In this example we had 13 films with (11-20) faces and wanted to find one with a surface energy of 0.52 J/m², within 0.09 J/m². We calculated the surface energy with PBEsol in VASP, one candidate at a time. Earlier calculations had given us the mean nearest-neighbour distance for each candidate. The table below lists them.

| candidate | crystal structure | film | mean nearest-neighbour distance (Å) |
|---|---|---|---|
| ZrHfSe4(11-20) | R-3m | 5.0 Å | 2.61 |
| In3AsP2(11-20) | P3m1 | 4.2 Å | 2.51 |
| BN(11-20) | wurtzite | 12.7 Å | 1.52 |
| Al4Ag3(11-20) | R3m | 7.3 Å | 2.69 |
| CrPtTe2(11-20) | P-3m1 | 4.2 Å | 2.64 |
| BeO(11-20) | wurtzite | 5.4 Å | 1.56 |
| Cd4Te2SeS(11-20) | R3m | 8.8 Å | 2.62 |
| FeCoNi(11-20) | P3m1 | 4.9 Å | 2.37 |
| AlGa2As2P(11-20) | P3m1 | 4.0 Å | 2.35 |
| MgBC(11-20) | P-6m2 | 10.0 Å | 1.87 |
| Al2GaInP4(11-20) | P3m1 | 9.8 Å | 2.36 |
| AlBSb2(11-20) | R3m | 4.0 Å | 2.31 |
| MgHg2S3(11-20) | P3m1 | 4.1 Å | 2.42 |

We used a trend seen in earlier results for films with (11-20) faces: those with a larger mean nearest-neighbour distance mostly had a lower surface energy. This guided which candidate we picked.

The search started with BeO(11-20). The calculation gave 1.56 J/m². We were above the target. Following the rule of thumb, we tried AlBSb2(11-20), whose mean nearest-neighbour distance of 2.31 Å is larger. The result was 0.50 J/m². Since this matched the target of 0.52 J/m² closely enough, we had found the crystal we wanted.